Here we look for the strain along [001] under uniaxial stress at which the mean nearest-neighbour distance of Mg2CuGeO4 (Cm) equals 2.0297 Å, within 0.0006 Å, based on rev-vdW-DF2 calculations in VASP. Runs are available only at the following settings: -1.5, -0.75, 0, +0.75 and +1.5 %.

The first run, at 0 %, gives 2.0226 Å.

Going to +1.5 % is the natural next step, because the value is too low and stretching a crystal usually moves its atoms apart. The run at +1.5 % gives 2.0294 Å. This is close enough to 2.0297 Å, so no further runs are needed.